## The biaxial strain in the (0001) plane at which ZnS (P6_3mc) reaches a given mean nearest-neighbour distance

The runs below search for the biaxial strain in the (0001) plane that gives ZnS (P6_3mc) a mean nearest-neighbour distance of 2.3194 Å, allowing 0.0010 Å either way. They were done with PET-OMAD-S in UPET. The data set contains runs for -1.6, -0.8, 0, +0.8 and +1.6 %, and for no other settings.

The search starts at +1.6 %, where the result is 2.3261 Å. So far the value is too high. It is known that stretching a crystal usually moves its atoms apart. This points to +0.8 % as the next setting, and the run there gives 2.3237 Å.

A linear estimate from the last two runs gives about −0.63 %. The next run is therefore at −0.8 %, the nearest available setting, and the result is 2.3096 Å. Following a straight line through the two most recent runs, the target would be met at roughly +0.31 %. At 0 %, the nearest setting, the result is 2.3195 Å. This is within the tolerance, and the search ends after four runs.